For Si4GeC3 (P-43m), the biaxial strain in the (001) plane was sought at which the density equalled 3.58 g/cm³ to within 0.01 g/cm³. The density was calculated with rMS-RPBEl using VASP. Only the settings -1.6, -0.8, 0, +0.8 and +1.6 % were accessible to the calculations.

The initial setting was -0.8 %, for which 3.61 g/cm³ was obtained.

The current value was too high, and because stretching a crystal usually lowers its density, the search turned to the side this implied. At +0.8 % the result was 3.54 g/cm³.

The last two results, joined by a straight line, pointed to roughly -0.11 %. Since 0 % was the nearest available setting, the run was made there, giving 3.58 g/cm³.

This met the target of 3.58 g/cm³ within the tolerance, and no further runs were made.